The volume per atom of crystals that contain zinc and the search for a target value

Search over 15 crystals that contain zinc for a volume per atom of 22.4 Å³ within 0.6 Å³. Method: SevenNet-l3i5 in SevenNet 0.13.0, one candidate per run.

Already available for all candidates is the mean atomic mass:

| candidate | mean atomic mass (u) |
|---|---|
| Mg2ZnO3 (P-6m2) | 27 |
| Li4NbZn3O8 (R-3m) | 28 |
| Rb2ZnCuCl6 (P-3m1) | 51 |
| Zn4TeSe2S (I-42m) | 72 |
| InGaZnO4 (R3m) | 45 |
| ZnSnO3 (C2/m) | 46 |
| HfZnF6 (Fm-3m) | 45 |
| Zn2SiGeP4 (I-4) | 44 |
| ZnBe2CdTeSe3 (Pmm2) | 70 |
| Zn3Te2Se (P-3m1) | 88 |
| ScZn4InO7 (P6_3/mmc) | 41 |
| ZnSiSbAs (R3m) | 73 |
| MgZnCl4 (Cmmm) | 39 |
| BaSrZnP2 (Cmc2_1) | 70 |
| Mg2Zn3CdO6 (Cm) | 38 |

Among crystals that contain zinc, a higher mean atomic mass has mostly gone with a larger volume per atom in earlier results, and the choice follows this.

Li4NbZn3O8 comes first and yields 9.9 Å³.

Below the target, so a higher mean atomic mass is needed: BaSrZnP2, at 70 u, gives 27.4 Å³.

By a straight line through the last two results, the target lies at a mean atomic mass of about 58 u, so Rb2ZnCuCl6 (51 u) is next: 26.4 Å³.

The result is too high. MgZnCl4, with the lower mean atomic mass of 39 u, follows and gives 22.3 Å³.

So this crystal is the one sought.